### The band gap of AlBN2 (P3m1) as a function of pressure, and where it hits the target

We look for the pressure that brings the band gap of AlBN2 (P3m1) to 3.95 eV, within 0.01 eV, calculating each setting with PBEsol in VASP. We can only run the calculations at 0, 4, 8 and 16 GPa.

We start at 0 GPa and get 4.04 eV. The value from the first run, made at the extreme setting, is too high. With only one direction left, we take 4 GPa next. The result is 4.01 eV. Right direction, but still short. Going on to 8 GPa gives 3.99 eV. A straight line through the last two runs reaches the target at about 16.0 GPa. The nearest available setting is 16 GPa, which gives 3.93 eV. Between the neighbouring settings 8 GPa and 16 GPa lies the target of 3.95 eV, and neither result is within the tolerance. The nearest is 16 GPa, at 3.93 eV. Linear interpolation between the two results places the target at roughly 13.3 GPa.